Finding the strain along [1-100] under uniaxial stress that gives MnCoRh6 (P-6m2) a chosen volume per atom

Here the task is to find the strain along [1-100] under uniaxial stress that brings the volume per atom of MnCoRh6 (P-6m2) to 13.388 Å³, with a tolerance of 0.010 Å³. The runs are done with PBE in VASP. Keep in mind that the only settings I am able to compute are -3.6, -2.4, -1.2 and 0 %.

The first run, at −1.2 %, gives 13.528 Å³.

The value so far is too high. Since stretching a crystal usually gives it more volume, I move to −3.6 %, which gives 13.389 Å³. At −3.6 %, with 13.389 Å³, the target of 13.388 Å³ is met after two runs.